# Finding the pressure that gives NaMnPO4 (Pnma) a chosen lattice parameter c

The target is a lattice parameter c of 4.923 Å for NaMnPO4 (Pnma). A deviation of up to 0.008 Å is acceptable. We change the pressure and calculate with PBEsol in the unnamed plane-wave code. Keep in mind that only a few settings are available. They are 0, 3, 6, 9 and 12 GPa.

Our starting point is 0 GPa. There the calculation gives 4.983 Å. The current value is too high. Here the physics helps, since pressure usually shortens the lattice parameters. The next setting is therefore 6 GPa. It gives 4.901 Å. A straight line through the two latest points crosses the target at roughly 4.4 GPa. So we go to 3 GPa, the nearest setting. This gives 4.939 Å. No setting hits the target this time. The neighbours 3 GPa and 6 GPa give results on either side of 4.923 Å. Neither is within the tolerance. The nearer one is 3 GPa, at 4.939 Å. If we join the two results with a straight line, it reaches the target at about 4.3 GPa.